In this example we had 11 crystals of space group C2 that contain oxygen and wanted to find one with a formation energy of -1.0315 eV/atom, within 0.0700 eV/atom. We calculated the formation energy with SevenNet-l3i5+D3(BJ) in SevenNet, one candidate at a time.

For each candidate, the mean nearest-neighbour distance was available from earlier calculations, and we gathered these values into the table below.

| candidate | mean nearest-neighbour distance (Å) |
|---|---|
| AuAsP2O7 | 1.6491 |
| LuYTa2O8 | 1.9690 |
| Si2GeSnO8 | 1.6789 |
| Ti2GeO6 | 1.7818 |
| TiSi3O8 | 1.6429 |
| HfSi3O8 | 1.6526 |
| ZrSi2O6 | 1.6663 |
| GeC3O8 | 1.4139 |
| SnSiO4 | 1.7680 |
| SnC3O8 | 1.4328 |
| Si2SnO6 | 1.6657 |

Our choice was guided by earlier results for crystals of space group C2 that contain oxygen. In those, a larger mean nearest-neighbour distance had mostly come with a lower formation energy.

1. We started with LuYTa2O8. Its formation energy was -3.3211 eV/atom.
2. Since the value was too low, the next candidate needed a smaller mean nearest-neighbour distance. We took SnC3O8 (1.4328 Å), which gave -1.0343 eV/atom.

This was the crystal we had been looking for, so the search stopped here.